The target is a volume per atom of 27.83 Å³ for Ge2Sn4Te3Se3 (P2/m), to within 0.09 Å³. The setting varied is pressure, and each run uses r2SCAN in VASP 6.6.1. Of all possible settings, only 0, 1, 2 and 4 GPa are covered by calculations.

The first run, at 2 GPa, gives 26.83 Å³.

It is known that pressure lowers the volume per atom. With the current value too low, the next run uses 0 GPa and yields 27.83 Å³.

The search is complete after two runs, since the result lies within the tolerance.